# Searching crystals of space group R-3c for a target static permittivity

Among 9 crystals of space group R-3c, one with a static permittivity of 8.1 is sought. The tolerance is 0.5. Candidates are calculated one after the other with PBEsol in VASP.

Earlier calculations supply the minimum direct gap. The table gives it for every candidate.

| candidate | minimum direct gap (eV) |
|---|---|
| InBO3 | 3.265 |
| MgSiO3 | 3.739 |
| LaAlO3 | 3.977 |
| LuBO3 | 5.356 |
| AlBO3 | 5.881 |
| GaBO3 | 4.160 |
| CaCO3 | 5.097 |
| ScF3 | 6.231 |
| LiPO3 | 4.230 |

Earlier results for crystals of space group R-3c show a trend. Those with a larger minimum direct gap mostly have a lower static permittivity. This guides the choice. The rule applies only to crystals of space group R-3c.

The first candidate is InBO3. Its static permittivity comes out at 10.1.

Too high. The next pick is MgSiO3, whose minimum direct gap is larger, at 3.739 eV. The result is 20.2.

For MgSiO3, the value went the wrong way. The rule of thumb failed here. The minimum direct gap alone does not decide. The search continues. Since the value is too high, the search turns to a larger minimum direct gap, choosing LuBO3 (5.356 eV). It gives 12.7.

The result is above the target. So a crystal with a larger minimum direct gap comes next: ScF3, at 6.231 eV. It yields 8.1.

The match is found. The search ends here, after four runs.